The target is an electron affinity of 2.0 eV, with a tolerance of 0.1 eV. There are 9 films with (001) faces that contain iodine to choose from. Each electron affinity comes from an HSE06@PBE calculation in GPAW. Geometries were taken from an r2SCAN relaxation done beforehand. The table below lists the band gap of each candidate. These values come from earlier calculations.

```
candidate	crystal structure	film	band gap (eV)
InI(001)	Cmcm	11.7 Å	2.3
CsI(001)	–	12 Å, Cs at the surface	4.8
CaI2(001)	Pnnm	11.4 Å	4.7
CsK2I3(001)	–	12 Å, K at the surface	4.4
CsAg2I3(001)	–	12 Å, Ag at the surface	1.9
CsBaI3(001)	Pnma	10.1 Å	4.7
CsI3(001)	Pnma	5.0 Å	3.0
AuTeI(001)	P2_1/c	14.3 Å	1.7
CsRb2I3(001)	–	12 Å, Rb at the surface	4.6
```

The choice of candidate relies on earlier results for films with (001) faces that contain iodine. In those results, the electron affinity is mostly smaller where the band gap is larger.

For CsRb2I3(001), the first candidate, the electron affinity is 1.7 eV. The value falls short of the target. The search moves to a smaller band gap. CsI3(001) has 3.0 eV and gives 3.7 eV. A straight line through the last two results puts the target at a band gap of about 4.4 eV. Of the crystals left, CsK2I3(001) comes nearest, with 4.4 eV. It gives 1.9 eV. This matches the target of 2.0 eV within the tolerance. The search ends with this crystal.